# Tuning the volume per atom of InAlN2 (P3m1): a search over share of Al replaced by Sc

The aim is to find the share of Al replaced by Sc at which the volume per atom of InAlN2 (P3m1) reaches 14.254 Å³, to within 0.100 Å³. This is determined from calculations with PET-MAD-S 1.6 in UPET. Results can only be obtained for 0, 33.3, 66.7 and 100 %.

The search begins at 0 %, which gives 12.874 Å³.

With the first result too low at an end of the range, only one side of the settings was left to try. Setting 66.7 % came next and yielded 14.233 Å³.

As this is within the tolerance around the target, the search ends.